Search among crystals of space group P4/mmm for a given volume per atom

This search covers 15 crystals of space group P4/mmm, and the aim is a volume per atom of 38.9 Å³ within 0.8 Å³. Candidates are calculated one by one with PBE in the unnamed code.

The following table gives the mean atomic mass of each candidate, which is already known.

| candidate | mean atomic mass (u) |
|---|---|
| Zn3GeO | 56.95 |
| NaTaSe2 | 90.47 |
| BiH4 | 42.60 |
| Ti4C3 | 32.50 |
| ReP2 | 82.72 |
| Cd2Se3 | 92.35 |
| Ba2TeS | 108.58 |
| GeSn5 | 111.03 |
| TaSi2 | 79.04 |
| Mg3IrSn2 | 83.76 |
| ZrSi2 | 49.13 |
| KCl | 37.27 |
| Sb2Te4O | 109.99 |
| Ge5S | 65.87 |
| PdGe3 | 81.08 |

The choice draws on earlier results for crystals of space group P4/mmm: those with a higher mean atomic mass mostly show a larger volume per atom.

The search opens with Cd2Se3, which gives 34.4 Å³. Too low. Next comes Ba2TeS, whose mean atomic mass is higher, at 108.58 u, and its result is 39.0 Å³. This crystal is the one the search was looking for, found after two runs.